Pressure required for a given lattice parameter a of ZnBeS2 (P-4m2)

Problem: find the pressure at which the lattice parameter a of ZnBeS2 (P-4m2) reaches 3.61 Å within 0.01 Å. The lattice parameter a is calculated with PET-OMat-S in UPET 0.3.1. Runs can be performed at 0, 1.5, 3 and 6 GPa, and at no other setting.

The search begins at 6 GPa, where the value obtained is 3.55 Å. It is known that pressure usually shortens the lattice parameters. With the present value too low, the next run uses 1.5 GPa and gives 3.61 Å. The tolerance is met, and no further runs are needed. The search took two runs.